I looked for a crystal among 16 crystals with the hcp structure with a bulk modulus of 231 GPa within 20 GPa, calculating one candidate at a time with PBEsol in Quantum ESPRESSO. For each candidate, the mean nearest-neighbour distance is known from previous calculations:

| candidate | mean nearest-neighbour distance (Å) |
|---|---|
| Be | 2.20 |
| Ni | 2.45 |
| Sc | 3.17 |
| Tc | 2.69 |
| Ag | 2.86 |
| Fe | 2.38 |
| Rb | 4.94 |
| Sr | 4.19 |
| Re | 2.73 |
| Os | 2.67 |
| Ir | 2.71 |
| Zr | 3.15 |
| Co | 2.44 |
| Au | 2.86 |
| Y | 3.47 |
| Pd | 2.72 |

Earlier results for crystals with the hcp structure show that those with a larger mean nearest-neighbour distance mostly have a lower bulk modulus. I used this to choose the candidates. The first candidate is Rb, with a bulk modulus of 3 GPa. Too low. I moved to a smaller mean nearest-neighbour distance with Y (3.47 Å), which gives 43 GPa. The value is too low, so a smaller mean nearest-neighbour distance is needed. Ni, at 2.45 Å, gives 233 GPa. This is the crystal in question. The search is finished after three runs.